At which pressure does the mean nearest-neighbour distance of TiSnPb2O6 (Fm-3m) come to 2.123 Å, within 0.001 Å? We settle this by calculations with PBEsol in the unnamed plane-wave code. Calculations are available only at the following settings: 0, 1.5, 3, 4.5 and 6 GPa.

At 0 GPa, the first run gives 2.134 Å. The value so far is too high. Since pressure usually brings the atoms closer together, the next setting to try is 1.5 GPa, which gives 2.128 Å. From a linear estimate based on the last two runs, the target should be reached near 2.8 GPa. The closest setting we can use is 3 GPa, and it yields 2.123 Å. This is within the tolerance, so the search ends here after three runs.

The table below lists every run described above, in the order in which it was carried out.

```
pressure (GPa)  mean nearest-neighbour distance (Å)
0                                             2.134
1.5                                           2.128
3                                             2.123
```